**The thickness of a film with (100) faces that gives GeO2 (P4_2/mnm) a chosen minimum direct gap**

The target is a minimum direct gap of 4.07 eV for GeO2 (P4_2/mnm), within 0.03 eV. The setting to vary is thickness of a film with (100) faces. Each run uses HSE06@PBE in GPAW 26.7.0. The crystal structures were relaxed beforehand with PBEsol. The settings at which a calculation may be performed are restricted to 4.4, 6.6, 8.8 and 11.1 Å.

At 4.4 Å, the first run yields 4.41 eV. An end setting was tried first, and the value was too high. The remaining settings all lie on one side of it. Next comes 8.8 Å, which gives 3.87 eV. The results at 4.4 Å and 8.8 Å bracket the target. A run at 6.6 Å lies in between. It gives 4.09 eV. The target is met within the tolerance. That ends the search after three runs.

The next table gathers the runs. Each row is one run, in the order it was made.

```
thickness (Å)  minimum direct gap (eV)
4.4                               4.41
8.8                               3.87
6.6                               4.09
```